For YScIn2N4 (P2/m), the strain along [100] under uniaxial stress is sought at which the band gap comes to 1.76 eV, within 0.01 eV. Each run is a calculation with revTPSS in VASP. The structures used here are those obtained from a previous relaxation with PBEsol. The set of settings at which calculations were possible is limited to -0.5, 0, +0.5 and +1 %.

The first calculation, at 0 %, gives 1.82 eV. Being too high, the first value calls for a second run, since the appropriate direction cannot be inferred from one result. At +0.5 %, the value is 1.79 eV. The last two results, joined by a straight line, indicate a setting of about +1.00 %. The next run uses the closest available value, +1 %, and gives 1.76 eV. The result is therefore within the tolerance, and the search concludes.

For reference, the table below lists every run discussed so far, arranged in the order of execution.

| strain (%) | band gap (eV) |
|---|---|
| 0 | 1.82 |
| 0.5 | 1.79 |
| 1 | 1.76 |